Calculations with PySCF at the B3LYP level are applied to 12 crystals of three elements, one at a time, to find a crystal whose band gap is 3.154 eV within 0.100 eV. Structural relaxation preceded the calculations and was performed with PBE.

For all candidates the mean atomic mass is available in advance, as the following table shows.

```
candidate	structure	mean atomic mass (u)
In2AsP	P3m1	83.9
Hg3SeS2	P3m1	124.1
Cd3HgTe4	Pm	131.0
Ca3SbAs	Pmm2	63.4
GaAlN2	P3m1	31.2
GaAlN2	P-4m2	31.2
Al2AsP	P3m1	40.0
Ca3PbO	Pm-3m	68.7
B4P3N	Pmm2	18.8
Cd3SeS2	P3m1	80.1
Ca3SnO	Pm-3m	51.0
Zn3SeS2	P3m1	56.5
```

Earlier results for crystals of three elements show that those with a higher mean atomic mass mostly have a smaller band gap, and this trend guided the choice of candidates.

Calculated first, Ca3PbO has a band gap of 0.838 eV. Since the target is undershot, the next candidate is GaAlN2 (P3m1), whose mean atomic mass is lower at 31.2 u, and it returns 4.264 eV. A straight line through the last two results puts the target at a mean atomic mass of about 43.3 u. Of the remaining candidates, Al2AsP comes nearest with 40.0 u, and it gives 3.139 eV. As this result meets the target within the tolerance, this crystal is the one being looked for, and the search was complete after three runs.